The question is which pressure brings the mean nearest-neighbour distance of LiAl2Ni (Heusler) to 2.5095 Å, within 0.0030 Å. Calculations with MACE-MPA-0 in MACE answer it. The set of possible settings is limited to 0, 2, 4 and 8 GPa.

The first run, at 2 GPa, gives 2.5241 Å. So far the result is too high. Since pressure usually brings the atoms closer together, the next setting is 8 GPa. It gave 2.4852 Å. Fitting a straight line to the last two points puts the target at about 4.3 GPa. The run at 4 GPa, the nearest option, gives 2.5102 Å. This meets the target of 2.5095 Å within the tolerance. The search stops after three runs.